The question for NbN (WC type) is at which pressure its mean nearest-neighbour distance reaches 2.205 Å, within 0.001 Å. We answer it with PET-OMAD-S calculations in UPET 0.3.1. The available settings are 0, 2.5, 5 and 10 GPa, and any answer must come from this list.

The first run, at 0 GPa, gives 2.217 Å. Our current value was too high. Physics helps here: pressure usually brings the atoms closer together. That fixes the side of the next setting, 2.5 GPa, and the run there gave 2.211 Å. Taking a straight line through the last two runs, we expect the target near 5.0 GPa. The run at 5 GPa, the nearest setting available, gives 2.205 Å. The value is within the tolerance, and we stopped the search at this point, after three runs in total.

All runs mentioned above appear in the table below, in the same order in which they were made.

| pressure (GPa) | mean nearest-neighbour distance (Å) |
|---|---|
| 0 | 2.217 |
| 2.5 | 2.211 |
| 5 | 2.205 |